Which of 11 crystals of space group C2/m has an effective hole mass of 0.81 mₑ, within 0.05 mₑ? The effective hole mass is calculated with r2SCAN in VASP, one candidate at a time.

For each candidate, the minimum direct gap is known from earlier calculations. The table shows these values.

| candidate | minimum direct gap (eV) |
|---|---|
| Li2ScBiS4 | 2.1 |
| Mg4Te2SeS | 1.0 |
| Ca3V2O8 | 4.0 |
| AlIn3N4 | 1.7 |
| Na2LaYO4 | 4.7 |
| Li2ScAsS4 | 2.1 |
| Li2ScSbS4 | 1.6 |
| TaSN | 1.9 |
| YScAlN3 | 1.5 |
| YScBN3 | 1.1 |
| YSc4N5 | 1.2 |

Among crystals of space group C2/m, those with a larger minimum direct gap mostly have a larger effective hole mass. We use this trend to choose the next candidate.

For the first candidate, Na2LaYO4, the effective hole mass is 1.52 mₑ. The result is above the target, so we pick a crystal with a smaller minimum direct gap. This is Ca3V2O8, with 4.0 eV. It yields 2.35 mₑ. With Ca3V2O8, the value went the wrong way. The minimum direct gap alone does not decide the outcome. We go on. Since the result is too high, the next choice is Mg4Te2SeS, with a smaller minimum direct gap of 1.0 eV. The calculation gives 0.34 mₑ. By a linear estimate, the target corresponds to a minimum direct gap of about 1.7 eV. Among those left, AlIn3N4 (1.7 eV) is closest. The calculation gives 0.84 mₑ. The search ends with AlIn3N4, at 0.84 mₑ, after four runs.